Finding the strain along [001] under uniaxial stress that gives SiC (zinc blende) a chosen Poisson's ratio

Suppose we need the Poisson's ratio of SiC (zinc blende) to be 0.1690, within 0.0007. We find the strain along [001] under uniaxial stress that achieves this by calculating with PBEsol in Quantum ESPRESSO 7.5 at one setting after another. The calculations can only be run at the following settings: -1, 0, +1 and +2 %.

To start, we try 0 %, which gives 0.1709. This is too high, and a single run does not tell us which way to go. So we make a second run, at +2 %, which gives 0.1642. Drawing a straight line through the last two results, we expect the target near +0.6 %. We take the closest setting we can, +1 %, and get 0.1675. Neither 0 % nor +1 % gives a result within the tolerance, although the target of 0.1690 lies between them and they are neighbours among the available settings. We therefore take +1 % as the closest, with 0.1675. If the result changed linearly between the two, the target would be reached at about +0.6 %.